The task is to locate the pressure for which the density of AlGa2P3 (I-4m2) equals 3.74 g/cm³, with a tolerance of 0.02 g/cm³. All runs use PBE in VASP 6.6.1. Because the runs were restricted to 0, 2, 4 and 8 GPa, intermediate settings are not considered here.

For the first run, at 0 GPa, the value obtained is 3.44 g/cm³. It is known that pressure raises the density. With the current value too low, the search therefore continues at 4 GPa, where the result is 3.60 g/cm³. According to a linear estimate from the last two runs, the target lies at about 7.5 GPa. A run at the nearest available setting, 8 GPa, gives 3.75 g/cm³. Since the target of 3.74 g/cm³ is met within the tolerance, the search stops here.